We searched for the pressure that brought the volume per atom of Sr3SbAs (Pm-3m) to 36.7 Å³, to within 0.1 Å³, using PBEsol calculations in GPAW 26.7.0. Only a fixed set of settings was available for the simulations: 0, 0.5, 1, 1.5 and 2 GPa.

The first run, at 0 GPa, gave 38.3 Å³.

The value so far was too high. Since pressure lowers the volume per atom, the next run used 0.5 GPa, which gave 37.7 Å³.

According to a linear estimate from the last two points, the target lay at about 1.33 GPa. The run at 1.5 GPa, the nearest setting, gave 36.7 Å³.

That was close enough to 36.7 Å³, and the search ended after three runs.